Target: a formation energy of -2.428 eV/atom, within 0.050 eV/atom. Candidates: 13 crystals that contain mercury. Method: r2SCAN in VASP, one calculation at a time. Candidates and their known mean atomic mass:

```
candidate     structure  mean atomic mass (u)
ZnBeCdHgS4           Cm                    64
Hg2TeSe            P3m1                   152
Be3HgSe2S2         Pmm2                    56
HgSO4             F-43m                    49
Eu2HgTe2Se       I4/mmm                   140
Cd3HgS4            P3m1                    83
HgSb3            I4/mmm                   141
MgAg2HgAs2S6         P1                    65
Hg6Te5Se           Cmmm                   160
HgSn2Pb2Te5        P4mm                   149
Mg5HgO6           P-6m2                    35
Cd5Hg3Te8            Pm                   137
Hg2IF              I4mm                   137
```

The choice rests on earlier results for crystals that contain mercury. In these, the mean atomic mass and the formation energy mostly rise together.

For Hg2TeSe, the first candidate, the calculation gives -0.196 eV/atom.

Since the result is too high, the next candidate has a lower mean atomic mass. This is Mg5HgO6, with 35 u. Its result: -2.408 eV/atom.

The tolerance is met, so this is the crystal we wanted.